The aim is to find which of 9 crystals of space group Pm-3m that contain boron has a maximum zone-centre phonon frequency without LO shift of 984.1 cm⁻¹, within 30.0 cm⁻¹. The maximum zone-centre phonon frequency without LO shift is calculated with PET-MAD-S 1.6 in UPET, one candidate at a time. Earlier calculations provide the volumes per atom below for the candidates.

```
candidate  volume per atom (Å³)
Sc3InB                    20.57
LaB6                      10.38
Sc3SnB                    20.04
Hf4BC3                    12.83
YB6                        9.62
Ti4BN3                     9.95
CaB6                      10.05
Sc3PbB                    20.39
ScZn3B                    14.50
```

Among crystals of space group Pm-3m that contain boron, a larger volume per atom has mostly gone with a lower maximum zone-centre phonon frequency without LO shift in earlier results. The search uses this as a guide.

First, CaB6 is calculated: 1168.0 cm⁻¹.

The result is too high. Next is Hf4BC3, whose volume per atom is larger (12.83 Å³), giving 571.7 cm⁻¹.

The last two results, joined by a straight line, point to a volume per atom of about 10.91 Å³. The nearest candidate left is LaB6 (10.38 Å³), which gives 1032.3 cm⁻¹.

The search closes without a hit. Its rule and the data so far call for a volume per atom in the range 10.38 Å³ to 12.83 Å³ to reach 984.1 cm⁻¹. No untried candidate lies in that range. The best result, from three runs, was 1032.3 cm⁻¹ for LaB6.